Problem: which of 15 crystals of space group Fd-3m has a bulk modulus of 233.34 GPa, within 10.00 GPa? I calculate the bulk modulus with PET-OMAD-S in UPET 0.3.1, one candidate at a time. For each candidate I already know the mean nearest-neighbour distance from earlier calculations:

```
candidate  mean nearest-neighbour distance (Å)
Ni3S4                                    2.175
ZrS2                                     2.548
LiCd                                     2.858
Ge3As4                                   2.519
CsW2N6                                   2.132
Tl2BrCl                                  3.195
Ti2C                                     2.088
Si3N4                                    1.807
ScTaC2                                   2.232
HfS2                                     2.531
NbVC2                                    2.122
SnS2                                     2.573
TaW                                      2.779
NbW                                      2.778
Pb2SeS                                   2.982
```

Among crystals of space group Fd-3m, a larger mean nearest-neighbour distance has mostly gone with a lower bulk modulus in earlier results, and this guides my choice. First I calculate LiCd: 41.67 GPa. The result is below the target. Next I try NbVC2, whose mean nearest-neighbour distance is smaller (2.122 Å), and obtain 284.66 GPa. The straight line through the last two results crosses the target at a mean nearest-neighbour distance of about 2.277 Å. I therefore calculate ScTaC2 (2.232 Å), which gives 224.68 GPa. That matches the target of 233.34 GPa within the tolerance, so I stop here.